It was to be determined at which biaxial strain in the (001) plane the shear modulus of BP (zinc blende) comes to 163.19 GPa within 1.00 GPa. Calculations were performed with Quantum ESPRESSO 7.5 at the PBEsol level. The accessible settings are restricted to -3, -1.5, 0, +1.5 and +3 %, and no runs are possible at any other value.

The search was started at -3 %. The result was 172.60 GPa. A value above the target was obtained in the first run, which used a setting at one end of the range. The search is therefore continued on the one remaining side, with 0 %. The result is 163.28 GPa. The tolerance is met, and the search is concluded with two runs in total.